**Tuning the minimum direct gap of GaN (wurtzite) by biaxial strain in the (0001) plane**

The minimum direct gap of GaN (wurtzite) should come to 1.837 eV, within 0.020 eV. The biaxial strain in the (0001) plane that achieves this is sought with revPBE in ABINIT 10.8.3. All crystals were relaxed with PBE first. At 0, +1.2, +2.4 and +3.6 % a run is possible, and at no other setting.

Starting at +3.6 % yields 1.375 eV. Run one took an extreme setting and fell short. Settings on one side are all that is left. Trying +2.4 % gives 1.537 eV.

From the last two runs, a linear estimate gives roughly +0.2 %. 0 % is the nearest setting on offer, and it yields 1.837 eV. Here the search ends, since the result is within the tolerance.